# Target in-plane stress for CoNiPdPt (Pm): search over biaxial strain in the (001) plane

The search looks for the biaxial strain in the (001) plane that brings the in-plane stress of CoNiPdPt (Pm) to -1.2 GPa within 0.2 GPa, using PET-OMat-S calculations in UPET. The available settings are -1, -0.5, +0.5 and +1 %. Runs at other settings are not possible.

The first run, at -1 %, gives -2.5 GPa.

It is known that more stretching needs more tensile stress. As the value so far is too low, +0.5 % is chosen next and yields 1.1 GPa.

From a straight line through the last two results, the target lies near -0.46 %. At -0.5 %, the closest available setting, the result is -1.2 GPa.

The result lies within the tolerance of the target, and the search stops after three runs.